Searching crystals that contain oxygen for a target mean nearest-neighbour distance

We search 13 crystals that contain oxygen for a mean nearest-neighbour distance of 1.783 Å, allowing 0.020 Å. One candidate at a time is calculated with optB86b-vdW in VASP.

For all candidates, the mean atomic mass is known in advance:

| candidate | structure | mean atomic mass (u) |
|---|---|---|
| PbTiO3 | cubic perovskite | 61 |
| SnPb3O | Pm-3m | 151 |
| LaAlO3 | cubic perovskite | 43 |
| BaMg2O3 | Immm | 39 |
| YAlO3 | cubic perovskite | 33 |
| Ba2TiRuO6 | Fm-3m | 52 |
| CdCuO2 | R3m | 52 |
| H10C15O2 | P-1 | 8 |
| TiO2 | rutile | 27 |
| GeO2 | P6_222 | 35 |
| MgSO | R3m | 24 |
| TiBiO3 | R-3c | 61 |
| SiO2 | rutile | 20 |

Guide for the search: in earlier results for crystals that contain oxygen, a higher mean atomic mass mostly came with a larger mean nearest-neighbour distance.

The first candidate is Ba2TiRuO6, with a mean nearest-neighbour distance of 2.164 Å. The value exceeds the target. A crystal with a lower mean atomic mass is next, H10C15O2 with 8 u, and it gives 1.160 Å. From a straight line through the two latest results, the target lies at a mean atomic mass of roughly 35 u. We take GeO2, with 35 u, and obtain 1.769 Å. Its value matches the target of 1.783 Å within the tolerance, so this is the crystal we were looking for.